# Finding the biaxial strain in the (111) plane that gives PdSe2 (Pa-3) the right volume per atom

The question is which biaxial strain in the (111) plane gives PdSe2 (Pa-3) a volume per atom of 20.369 Å³, within a tolerance of 0.010 Å³. Each step is a calculation with PBE, carried out in Quantum ESPRESSO 7.5. Runs are available at -1.5, -1, -0.5 and 0 % and at no other settings.

Starting at 0 %, the calculation returns 20.538 Å³.

So far the result is too high. Physics offers a guide here: stretching a crystal usually gives it more volume. Following that hint, the next run uses -0.5 % and yields 20.456 Å³.

A linear estimate from the last two runs points to roughly -1.03 %, so the next run uses the nearest available setting, -1 %, and yields 20.371 Å³.

That is within the tolerance, so the search ends there, after three runs.